This entry tracks a search for the biaxial strain in the (0001) plane that brings the strain normal to the plane of LaNi5 (P6/mmm) to −0.615 %, within 0.080 %, using PBEsol calculations in Quantum ESPRESSO. Bear in mind that we can only look at -1, -0.5, +0.5 and +1 %, since those are the settings for which runs can be done here.

The first run, at −0.5 %, gives 0.328 %. The value so far is too high. Since a crystal that is stretched in a plane usually gets thinner across it, the next setting to try is +1 %, which gives −0.759 %. Because the target lies between what −0.5 % and +1 % gave, we chose +0.5 %, which sits between the two, and got −0.373 %. Neither +0.5 % nor +1 % gives a result within the tolerance, although these two neighbours enclose the target of −0.615 %. A straight line between their results reaches the target near +0.81 %. The best available setting is +1 %, which gives −0.759 %.